# Finding the biaxial strain in the (0001) plane that gives Ga3In2As5 (R3m) a wanted in-plane stress

Question: what biaxial strain in the (0001) plane gives Ga3In2As5 (R3m) an in-plane stress of 1.22 GPa, within 0.20 GPa? Runs at several settings with PBE in VASP 6.6.1 answer it. Possible runs are restricted to the settings -2, -1, +1 and +2 %.

We start at -1 % and obtain -1.23 GPa. So far the result is too low. From physics we know that more stretching needs more tensile stress. Following that, the next run is at +1 %, which gives 1.15 GPa. This is within the tolerance, so the search stops here.